Among 13 crystals that contain tin, a crystal is sought with a formation energy of −0.4157 eV/atom, within a tolerance of 0.0900 eV/atom. The formation energy of each candidate is calculated in turn with MACE-MPA-0, using MACE.

The candidates, together with their volumes per atom from earlier calculations, are listed below.

\begin{tabular}{lrr}
\hline
candidate & structure & volume per atom (Å³) \\
\hline
Si3GeSn2 & Cm & 25.38 \\
Au10SnBi & C2 & 19.54 \\
Hf2Si2GeSnN8 & Pm & 13.75 \\
Al2Ga2SnO8 & C2/m & 11.56 \\
Hf2SnC & P6\_3/mmc & 17.44 \\
AuPd2Sn & Heusler & 17.41 \\
Zn4SnO5 & Imm2 & 13.64 \\
FeIr2Sn3 & Cmmm & 19.35 \\
ZrSi4SnC4 & Imm2 & 13.24 \\
ZrSnPb2O6 & Pmm2 & 14.73 \\
Cu3AgPd2Sn2 & R3m & 16.04 \\
Si3Ge2Sn3C4 & Cm & 16.73 \\
InHgSnO4 & Pmc2\_1 & 14.56 \\
\hline
\end{tabular}

The choice is guided by a trend in earlier results for crystals that contain tin: those with a larger volume per atom mostly show a higher formation energy. For ZrSnPb2O6, the first candidate, the calculation yields −2.0526 eV/atom. The result lies below the target. A candidate with a larger volume per atom is therefore selected, namely FeIr2Sn3, at 19.35 Å³, and its calculation yields −0.1323 eV/atom. The result lies above the target. A candidate with a smaller volume per atom is therefore selected, namely AuPd2Sn, at 17.41 Å³, and its calculation yields −0.3844 eV/atom. The result matches the target of −0.4157 eV/atom, so this crystal is the one sought.